Search over share of Y replaced by Al for a target lattice parameter b in YScN2 (C2)

At what share of Y replaced by Al does the lattice parameter b of YScN2 (C2) come to 9.1329 Å, within 0.0400 Å? To answer this, we carried out PBE calculations with VASP. Runs could be performed only at 0, 33.3, 66.7 and 100 %.

At 66.7 %, the first calculation yields 9.7353 Å.
The value is above the target. Since one run alone cannot tell us which way to go, we tried 0 % next and obtained 10.0194 Å.
The change was in the wrong direction, so we tried 100 %, on the opposite side. This gives 9.1274 Å.
The result falls within the tolerance, which completes the search after three runs.